### Finding a crystal with a chosen minimum direct gap among crystals that contain chlorine

The question: which of 13 crystals that contain chlorine has a minimum direct gap of 5.335 eV, within 0.200 eV? The minimum direct gap is calculated with PBEsol in GPAW, one candidate at a time. For each candidate, earlier calculations provide the formation energy. These values are collected below.

| candidate | structure | formation energy (eV/atom) |
|---|---|---|
| K4NbBiCl12 | R-3m | -1.577 |
| BaZnCl2F2 | R-3m | -2.059 |
| K2SnCl6 | P4/mnc | -1.542 |
| Cs2TiCl6 | Fm-3m | -1.940 |
| CsRbCa2Cl6 | P4/mmm | -2.329 |
| Li2ICl | P3m1 | -1.592 |
| K2MgCl4 | I4/mmm | -1.987 |
| Cs4NaLiSb2Cl12 | I4/mmm | -1.597 |
| BaLaBiCl8 | C2 | -1.980 |
| Cs2InCuCl6 | P-3m1 | -1.425 |
| Au5PS4Cl2 | Cm | -0.055 |
| MgCdCl4 | I-4 | -1.441 |
| Cs2Tl2Br3Cl3 | Fmm2 | -1.315 |

For crystals that contain chlorine, formation energy and minimum direct gap tend to move in opposite directions. A higher formation energy mostly means a smaller minimum direct gap. This trend steers the search. We calculate K4NbBiCl12 first. Its minimum direct gap is 0.709 eV. We are below the target. We pick a crystal with a lower formation energy. That is CsRbCa2Cl6, with -2.329 eV/atom, and it gives 5.382 eV. This crystal is the one sought. The search took two runs.